For BaZrO3 (cubic perovskite), we search for the pressure that brings the minimum optical phonon frequency to 104.37 cm⁻¹ within 0.80 cm⁻¹. Each run is a PBE calculation in Quantum ESPRESSO 7.5. Only the settings 0, 1.5, 3 and 4.5 GPa can be computed, and the search is restricted to these values.

Our starting point is 0 GPa, which gives 93.41 cm⁻¹. Since the first run, at the very edge of the range, fell short of the target, the search could only move one way. The run at 3 GPa followed and returned 102.18 cm⁻¹. The result moved toward the target without reaching it. Going further, to 4.5 GPa, gives 106.17 cm⁻¹. The search ends without a match. The target of 104.37 cm⁻¹ falls between the results for 3 GPa and 4.5 GPa, which are neighbours among the available settings, yet both miss it by more than the tolerance. Of the two, 4.5 GPa comes closest at 106.17 cm⁻¹. Interpolating linearly, the target would be reached at about 3.8 GPa.